## Pressure as a control on the mean nearest-neighbour distance of Y2MnFeO6 (P-6m2)

Which pressure gives Y2MnFeO6 (P-6m2) a mean nearest-neighbour distance of 1.94 Å, within 0.01 Å? We answer this with PBEsol calculations in the unnamed plane-wave code. We treat the settings as a discrete list: 0, 4, 8 and 16 GPa. A run at any value outside this list is not possible.

We start with 0 GPa and obtain 1.97 Å. The last value is too high, and pressure usually brings the atoms closer together. So we step to 4 GPa, where the calculation returns 1.96 Å. The direction is right and the step too short, so we continue to 16 GPa and obtain 1.92 Å. A straight line through the last two runs reaches the target at about 10.0 GPa. The nearest available setting is 8 GPa, which gives 1.94 Å. That value lies close enough to the target, 1.94 Å, and we stop after four runs.